**Biaxial strain in the (0001) plane as a control on the density of CoCuAg2 (P-6m2)**

The aim here is to find the biaxial strain in the (0001) plane at which CoCuAg2 (P-6m2) attains a density of 9.427 g/cm³, to within 0.008 g/cm³. The density is computed with PET-OMat-S in UPET. Calculations are available only at the following settings: -0.5, 0, +0.5 and +1 %.

At -0.5 %, the initial run returns 9.591 g/cm³. The current value is too high, and the physics offers a clear guide here: stretching a crystal usually lowers its density. Following this, the search turns to 0 %, where the value is 9.536 g/cm³.

A straight line through the last two runs reaches the target at about +0.99 %. The nearest available setting is +1 %, which gives 9.425 g/cm³. That result is close enough to the target, so no further runs are needed. In total the search took three runs.

All runs mentioned in this section appear in the table below, listed chronologically.

```
strain (%)  density (g/cm³)
-0.5                  9.591
0                     9.536
1                     9.425
```